## Searching crystals of four elements for a wanted band gap

The goal is a band gap of 4.630 eV, within 0.100 eV. There are 9 crystals of four elements to choose from, and each is calculated with LDA in PySCF only when needed. Structures were not relaxed with the method used here but earlier, with PBEsol.

The following table gives the mean atomic mass, which is known in advance for all candidates:

```json
[
  {"candidate": "GaInCu2O4", "structure": "P-3m1", "mean atomic mass (u)": 47},
  {"candidate": "Zr3Co3SiGe2", "structure": "P-6", "mean atomic mass (u)": 69},
  {"candidate": "Cs4SnTeS3", "structure": "Cc", "mean atomic mass (u)": 97},
  {"candidate": "SiGeSnPb", "structure": "Pm", "mean atomic mass (u)": 107},
  {"candidate": "CaZn2SbN", "structure": "Pmmm", "mean atomic mass (u)": 61},
  {"candidate": "SrLi2SiO4", "structure": "P3_121", "mean atomic mass (u)": 24},
  {"candidate": "Al2B2AsP3", "structure": "Amm2", "mean atomic mass (u)": 30},
  {"candidate": "CuAuPdSn", "structure": "P3m1", "mean atomic mass (u)": 121},
  {"candidate": "Li2SiPbO4", "structure": "P3_121", "mean atomic mass (u)": 39}
]
```

In earlier results for crystals of four elements, crystals with a higher mean atomic mass mostly show a smaller band gap. That is the rule used here to select candidates.

The search begins with SiGeSnPb, whose band gap is 0.000 eV. Too low. A lower mean atomic mass is needed, so SrLi2SiO4 (24 u) is next, giving 4.688 eV. The search among the candidates therefore ends with this crystal, whose result lies within the tolerance.